The aim is to find the biaxial strain in the (001) plane at which the volume per atom of SrFe2As2 (I4/mmm) equals 17.383 Å³ to within 0.006 Å³. Calculations were performed with PBEsol in VASP. The computed settings are restricted to 0, +1, +2 and +3 %.

The initial calculation at +2 % yields 17.445 Å³.

Because stretching a crystal usually gives it more volume and the present value is too high, setting +1 % was taken next. It gave 17.417 Å³.

From a straight line through the previous two runs, the target is expected at about -0.2 %. The next run was therefore made at 0 % and gives 17.380 Å³.

This meets the target within the tolerance, so the search terminates.